Which thickness of a film with (11-20) faces gives AlTlAsP (P3m1) a surface energy of 0.421 J/m², within 0.004 J/m²? This is determined with PBEsol in VASP. No settings other than 6.2, 8.2, 10.3 and 12.3 Å are available for runs.

At 6.2 Å the result is 0.508 J/m².

Because the first run, at the end of the range, already came out too high, the search moves to the remaining side and continues with 8.2 Å: 0.430 J/m².

The last step went the right way but not far enough. At 12.3 Å the result is 0.400 J/m².

Between 8.2 Å and 12.3 Å the target is crossed. The run at 10.3 Å gives 0.421 J/m².

The result is within the tolerance, and the search stops.

The following table collects the runs in the sequence in which they were performed.

```
thickness (Å),surface energy (J/m²)
6.2,0.508
8.2,0.430
12.3,0.400
10.3,0.421
```